Which of 11 crystals that contain tungsten has a density of states near the Fermi level of 0.699 states/eV per atom, within 0.020 states/eV per atom? To answer this, we calculate the density of states near the Fermi level with LDA in PySCF 2.15.1, one candidate at a time. The crystal structures were relaxed beforehand with PBE, a different method from the one used for these values.

The mean atomic mass is already known for every candidate and is listed in the table below.

```
candidate  structure  mean atomic mass (u)
WMo        CsCl type                139.90
WMo             Cmme                139.90
WMo             R-3m                139.90
WMo             Cmmm                139.90
W2Mo3           C2/m                131.11
Nb2WMo3         Cmm2                109.58
WSi2          I4/mmm                 80.00
NbW2Si6         C2/m                 69.90
Ta3AgW4           Pm                173.26
WP2           Cmc2_1                 81.93
WMoSi3Ge        P4mm                 72.78
```

Since earlier results for crystals that contain tungsten show that a higher mean atomic mass mostly goes with a higher density of states near the Fermi level, we can use the mean atomic mass to guide the choice.

The first candidate is NbW2Si6, with a density of states near the Fermi level of 0.257 states/eV per atom.

Below the target: a higher mean atomic mass is needed, and WMo (CsCl type), at 139.90 u, gives 0.518 states/eV per atom.

That is too low, so the next candidate should have a higher mean atomic mass: Ta3AgW4, at 173.26 u. It gives 0.687 states/eV per atom.

This crystal therefore meets the target, and the search stops after three runs.